Identifying a crystal with a prescribed density among crystals of space group I4/mmm

The question considered here is which of 13 crystals of space group I4/mmm reaches a density of 10.26 g/cm³ to within 0.30 g/cm³. Calculations in the unnamed code with r2SCAN address it, candidate by candidate.

The table below gives the mean atomic mass of the candidates, known before the search begins.

| candidate | mean atomic mass (u) |
|---|---|
| Y2AlN3 | 41.1 |
| Sn | 118.7 |
| LaAl2N3 | 39.1 |
| I | 126.9 |
| Al2Ru | 51.7 |
| Cu | 63.5 |
| AlAu2 | 140.3 |
| Sb | 121.8 |
| Ca | 40.1 |
| TiH3 | 12.7 |
| CaF3 | 24.3 |
| NbAg3 | 104.1 |
| Ag | 107.9 |

In selecting candidates, use is made of the observation, based on earlier results for crystals of space group I4/mmm, that a higher mean atomic mass is mostly associated with a higher density.

The first candidate is Ca, with a density of 1.54 g/cm³. To raise the result, a candidate with a higher mean atomic mass is selected, namely AlAu2 (140.3 u). It yields 14.22 g/cm³. The straight line defined by the last two results reaches the target at a mean atomic mass of approximately 109.0 u. The next calculation is therefore made for Ag, whose mean atomic mass of 107.9 u is closest, and gives 10.26 g/cm³. This crystal is therefore the one that was sought, and the search ends after three runs.